We want the strain along [111] under uniaxial stress at which the uniaxial stress of TaZn2 (cubic Laves) comes to -1.1 GPa, give or take 0.2 GPa, and we are finding it with PET-OMat-S in UPET. Runs are only possible at -1, -0.5, +0.5 and +1 %.

We started at -1 % and got -2.1 GPa. So far the result is too low. Since more stretching needs more tensile stress, we moved to +0.5 % next, and that gave 1.1 GPa.

Drawing a straight line through the last two results puts the target near -0.53 %. We ran the closest available setting, -0.5 %, and got -1.1 GPa. That result falls inside the tolerance, which completes the search.

The table below lists every run described above, in the order in which it was done.

```
strain (%)  uniaxial stress (GPa)
-1                           -2.1
0.5                           1.1
-0.5                         -1.1
```